This search covers 8 crystals that contain beryllium. It looks for an electronic permittivity of 6.08, within 0.20. Each run is a PBE calculation in the unnamed code for a single candidate.

Earlier calculations give the minimum direct gap for every candidate. The table lists them.

| candidate | structure | minimum direct gap (eV) |
|---|---|---|
| ZnBe3Se3S | R3m | 2.6 |
| BeO | P4_2/mnm | 7.1 |
| CsBe2BO3F2 | R32 | 5.9 |
| ZnBe3TeSe2S | Cm | 1.8 |
| BeS | zinc blende | 5.6 |
| MgBe3Te2S2 | R3m | 1.8 |
| Be3CdTe2S2 | R3m | 1.4 |
| RbBe2BO3F2 | R32 | 5.9 |

Guide for the search: earlier results for crystals that contain beryllium. In these, the electronic permittivity is mostly lower where the minimum direct gap is larger.

1. BeS is calculated first. It gives 5.24.
2. Since the value is too low, ZnBe3Se3S follows. Its minimum direct gap of 2.6 eV is smaller. The calculation gives 6.09.

The calculation for ZnBe3Se3S gives 6.09. The target is met after two runs.